Which crystal should we pick? The candidates are 10 crystals of space group P-3m1. The goal is an elastic constant C33 of 79.07 GPa, within 9.00 GPa. We compute the elastic constant C33 of each candidate separately, with PBEsol in the unnamed code.

Earlier calculations give the volume per atom of each candidate. They are listed below.

```
candidate   volume per atom (Å³)
Ba3Zr2HfO9                  14.5
TiAl2Ru3                    13.5
MgPb2S3                     22.9
Sc3Sb2S                     21.8
La3Sb2S                     30.4
Zr4Al2CN                    16.5
Y3Sb2S                      25.7
Hg2SnS3                     21.1
AlCu2Pt                     13.3
SiSn5                       32.2
```

Among crystals of space group P-3m1, a larger volume per atom mostly goes with a lower elastic constant C33. This guides our choice. First up: Zr4Al2CN. We get an elastic constant C33 of 234.78 GPa. Too high, so the next pick has a larger volume per atom. That is Y3Sb2S, at 25.7 Å³, and it comes out at 114.12 GPa. A linear estimate gives a volume per atom of about 28.4 Å³. We choose La3Sb2S, whose volume per atom of 30.4 Å³ is the closest remaining. The calculation gives 90.38 GPa. Since the value exceeds the target, the next candidate should have a larger volume per atom. This is SiSn5, at 32.2 Å³, which yields 84.40 GPa. So this is the crystal that matches the target of 79.07 GPa. The search ends.